Using SevenNet-l3i5 in SevenNet 0.13.0, we look for the biaxial strain in the (001) plane at which the in-plane stress of ZrTi5N6 (C2/m) comes to -10.1 GPa, with a tolerance of 1.0 GPa. We can only run the calculations at -2, -1, +1 and +2 %.

We start at -1 % and obtain -5.0 GPa. So far the result is too high. We know that more stretching needs more tensile stress. This points to -2 %, which yields -10.3 GPa. The result falls within the tolerance, so no further run is needed.